The density of Ga3In2N5 (R3m) depends on the biaxial strain in the (0001) plane, and the task is to find the setting at which it equals 6.608 g/cm³ within 0.010 g/cm³. All calculations use PBEsol in VASP. Only the settings -1, 0, +1 and +2 % are available for the runs.

The search begins at 0 %, where the result is 6.508 g/cm³.

So far the value is too low. Since stretching a crystal usually lowers its density, the next setting should lie on the side that corrects this, and -1 % was chosen. It gave 6.606 g/cm³.

This is within the tolerance, and the search ends here after two runs.